The question addressed here is which of 13 crystals of three elements reaches an effective electron mass of 0.44 mₑ, allowing a deviation of 0.01 mₑ. Candidates were calculated singly with PBEsol in VASP. Earlier calculations provide the band gap for every candidate, as given in the following table.

```
candidate  structure  band gap (eV)
GaAl3N4        P-43m          3.311
SnSiO4        P2_1/c          2.067
SrAg2Te2       P-3m1          0.811
CsLiS       P6_3/mmc          2.299
GaAlAs2        I-42d          1.174
AlIn3P4         Amm2          1.049
Sr6SnO8        Fm-3m          2.409
Li4IN           R-3m          1.632
Cs4H3F         Pm-3m          1.968
Li3AlH6          R-3          3.373
Mg3CdSe4       P-43m          1.931
Zn5Se4S        I-4m2          1.345
ZrHf5N8         R-3m          0.725
```

Among crystals of three elements, a larger band gap has in earlier results mostly gone together with a larger effective electron mass, and the search makes use of this.

The search begins with GaAlAs2, which gives 0.07 mₑ. The next candidate is GaAl3N4, selected for its larger band gap of 3.311 eV, since the previous value was too low. Its result is 0.44 mₑ. Since the value is within the tolerance, this crystal is identified as the one sought, and no further candidates need to be examined.